Screening crystals of space group Pmm2 by minimum optical phonon frequency

Which of 13 crystals of space group Pmm2 has a minimum optical phonon frequency of 12.0 cm⁻¹, to within 3.0 cm⁻¹? We calculate the minimum optical phonon frequency one candidate at a time with MACE-MPA-0 in MACE 0.3.16.

The bulk modulus of each candidate is known from previous calculations and is given in the table.

```
candidate	bulk modulus (GPa)
Be3CdTe3Se	62.3
ScTaAlGa	121.1
TaPt2Mo	254.3
Ta3Nb3Pb2	156.4
SnPb7	25.0
ScCuSeO	82.7
Co2NiRh	219.1
PtIrW2	348.5
TaNb3N4	343.0
ZrCrCu6	131.5
AgIrW2	275.6
Mg6Te2SeS3	46.8
GaTlSeO	44.8
```

In earlier results for crystals of space group Pmm2, a higher bulk modulus usually came with a higher minimum optical phonon frequency. The search makes use of this. First we calculate PtIrW2 and obtain 86.4 cm⁻¹. This is too high, so we go to a crystal with a lower bulk modulus: Be3CdTe3Se, whose bulk modulus is 62.3 GPa. It gives 55.0 cm⁻¹. We need a lower value, so we choose SnPb7 with its lower bulk modulus of 25.0 GPa. It gives 11.2 cm⁻¹. This is the crystal we were after, which ends the search after three runs.